I searched for the pressure that gives Si (diamond) a band gap of 0.487 eV, accepting a deviation of 0.004 eV. All runs used PBEsol with FLEUR MaX-R8.1. Structural relaxation was carried out separately, with PBE, prior to these calculations. Calculations can only be run at the following settings: 0, 1.5, 3, 4.5 and 6 GPa.

At 4.5 GPa, the calculation gives 0.427 eV. Too low, but with only one run the direction is unknown. A run at 6 GPa gave 0.401 eV.

Drawing a straight line through the two most recent points puts the target near 1.0 GPa, so the next run is at 1.5 GPa, the closest setting available, and it yields 0.479 eV. The last step went the right way but not far enough, so the next run was at 0 GPa, further on. It gave 0.501 eV. Between 0 GPa and 1.5 GPa, two adjacent settings, the result passes the target of 0.487 eV, but neither lies within the tolerance. The search therefore concludes without a match. The nearest result is that of 1.5 GPa, at 0.479 eV, and a straight line between the two results suggests the target would be reached at approximately 1.0 GPa.